Among 9 films with (11-20) faces, one is sought whose surface energy equals 2.07 J/m² to within 0.08 J/m². Calculations with PET-OMat-S in UPET are made for a single candidate at a time.

The mean nearest-neighbour distance of each candidate is known from earlier calculations and is listed below.

\begin{tabular}{lrrr}
\hline
candidate & crystal structure & film & mean nearest-neighbour distance (Å) \\
\hline
Al6NiRu(11-20) & P-6m2 & 6.3 Å & 2.47 \\
Al2In3P5(11-20) & R3m & 4.0 Å & 2.42 \\
Hg5Te2S3(11-20) & R3m & 8.8 Å & 2.56 \\
NbWCN(11-20) & P3m1 & 7.3 Å & 2.11 \\
ZrNbN2(11-20) & P-6m2 & 6.1 Å & 2.12 \\
InCu2Sb(11-20) & P-6m2 & 12.6 Å & 2.60 \\
NaBiSeS(11-20) & R3m & 4.1 Å & 2.63 \\
Al2Ga2InAs5(11-20) & R3m & 8.1 Å & 2.48 \\
SnPbSeS(11-20) & R3m & 8.5 Å & 2.72 \\
\hline
\end{tabular}

Previous results show a tendency, within films with (11-20) faces, for a larger mean nearest-neighbour distance to go with a lower surface energy. This informs the order in which candidates are examined.

The first candidate is NaBiSeS(11-20), whose surface energy comes out at 0.22 J/m². Since the result is below the target, ZrNbN2(11-20) is chosen next for its smaller mean nearest-neighbour distance of 2.12 Å. Its result is 2.10 J/m². The result is within tolerance of the target, which identifies this as the crystal sought.